Tuning the lattice parameter a of Ca (fcc) by share of Ca replaced by La

The question addressed is which share of Ca replaced by La gives Ca (fcc) a lattice parameter a of 5.3978 Å to within 0.0200 Å. The answer comes from a series of PBEsol calculations in Quantum ESPRESSO. No runs can be made between the listed settings, which are 0, 25, 75 and 100 %.

The search begins at 0 %, where the calculation gives 5.4550 Å.

With the starting setting at the edge of what is available and its result above the target, the search can only proceed in one direction. It moves to 25 %, where the calculation returns 5.4005 Å. This meets the target within the allowed tolerance, and the search ends with two runs in total.